This search goes through 12 crystals of four elements to find one with an effective electron mass of 2.146 mₑ within 0.050 mₑ. The calculations use PBE in SIESTA, one crystal at a time. The geometries were taken from an earlier relaxation with r2SCAN.

The table below gives the band gap of the candidates, as obtained in earlier calculations.

| candidate | band gap (eV) |
|---|---|
| CsKPtC2 (P2/m) | 0.76 |
| YAl2BiO6 (P-3m1) | 2.01 |
| Hf2Si2SO7 (Cm) | 3.36 |
| SrSn2PbO6 (P4/mmm) | 1.13 |
| La2Ag2Si3O10 (I4/mmm) | 0.96 |
| Sc2Al2InN5 (C2/c) | 1.51 |
| ZnCd3HgSe5 (Cm) | 0.41 |
| ScTaSn2O6 (Amm2) | 2.30 |
| ScAlSi2O7 (C2) | 4.53 |
| Li8Se3SO16 (P1) | 4.33 |
| Mg2ScNbO6 (P4/mmm) | 0.98 |
| BaSrZr2O6 (Cmcm) | 3.34 |

Among crystals of four elements, a larger band gap has mostly gone together with a larger effective electron mass in earlier results. The search uses this as a guide.

For ScTaSn2O6, the first crystal calculated, the result is 0.388 mₑ.

Since the value is too low, the next candidate is ScAlSi2O7, with a larger band gap of 4.53 eV. Its result is 2.132 mₑ.

The result for ScAlSi2O7, 2.132 mₑ, meets the target, so the search ends here.